## Matching a wanted density among crystals that contain sulfur

This section looks for one among 9 crystals that contain sulfur with a density of 3.40 g/cm³, within 0.09 g/cm³. Candidates are calculated one at a time with PBE in GPAW.

The following table gives the mean atomic mass of every candidate. This property is known in advance.

```
candidate      structure  mean atomic mass (u)
Pt2Te2SeS             Pm                 126.1
Ag2As2Te2SeS3         Cm                  79.6
Ge4Sn3S7            C2/m                  62.2
Pb2TeS             P-4m2                 143.5
Ga2TeS              Ima2                  74.8
ScGaS3               R3c                  42.2
CoNi2S4           spinel                  43.5
CaMgCdS3           P-62m                  45.5
BaSr3S4            Pm-3m                  66.1
```

For crystals that contain sulfur, a higher mean atomic mass mostly goes with a higher density. The search uses this as a guide.

The first candidate is BaSr3S4. Its density comes out as 3.73 g/cm³.

This lies above the target. A crystal with a lower mean atomic mass is tried next: Ge4Sn3S7, at 62.2 u. The result is 4.67 g/cm³.

For Ge4Sn3S7, the value moved away from the target, against the rule. The mean atomic mass alone does not decide the result. The search continues. Since the value is too high, ScGaS3 follows, its mean atomic mass being lower at 42.2 u. It yields 3.45 g/cm³.

This is the crystal that was looked for. The search ends here.